To find which of 11 crystals that contain oxygen reaches a c-axis lattice thermal conductivity at 300 K of 6.5 W/(m K) (within 1.0 W/(m K)), candidates were run one by one with PET-OMAD-S in UPET.

Earlier calculations give the Debye temperature for every candidate, as listed below.

| candidate | structure | elastic Debye temperature (K) |
|---|---|---|
| MgCO3 | R-3c | 769.3 |
| Mg3ZnGe2O8 | R-3m | 670.8 |
| LaScO3 | P-6m2 | 380.6 |
| Y2O3 | P-3m1 | 413.9 |
| BaTiO3 | R3m | 423.3 |
| NaTlO2 | R-3m | 308.3 |
| YPO4 | I4_1/amd | 569.3 |
| BeO | P4_2/mnm | 1082.5 |
| BPO4 | I-4 | 690.6 |
| ScPO4 | I4_1/amd | 720.8 |
| NaNbO3 | R3c | 494.7 |

Earlier results for crystals that contain oxygen show that those with a higher Debye temperature mostly have a higher c-axis lattice thermal conductivity at 300 K. This guides the choice of candidates.

A first calculation for Y2O3 returns 4.4 W/(m K). Since the result falls short, BaTiO3 is chosen for its higher Debye temperature of 423.3 K. Result: 6.5 W/(m K). That matches the target of 6.5 W/(m K), and the search ends after two runs.